Calculations with the unnamed plane-wave code, using r2SCAN, are performed candidate by candidate in order to find which of 8 crystals that contain aluminium has a minimum optical phonon frequency of 47.67 cm⁻¹, within 6.00 cm⁻¹. For each candidate the bulk modulus has been computed before, and the results are set out here.

| candidate | structure | bulk modulus (GPa) |
|---|---|---|
| AlBO3 | R-3c | 227 |
| AlPt3 | Cu3Au type | 248 |
| Al4SbAs2P | P3m1 | 72 |
| AlGa2In3As6 | P31m | 64 |
| Sc2AlGaO6 | R3 | 196 |
| Al2RhMo | P4/mmm | 194 |
| AlGaInP3 | Imm2 | 81 |
| LaAlO3 | cubic perovskite | 212 |

Among crystals that contain aluminium, a higher bulk modulus has generally gone together with a higher minimum optical phonon frequency in earlier results. The search makes use of this. The first candidate is AlGaInP3, whose minimum optical phonon frequency comes out at 79.41 cm⁻¹. This is too high, so a crystal with a lower bulk modulus is taken next: AlGa2In3As6, whose bulk modulus is 64 GPa. It gives 51.54 cm⁻¹. AlGa2In3As6 meets the target with 51.54 cm⁻¹, after two runs.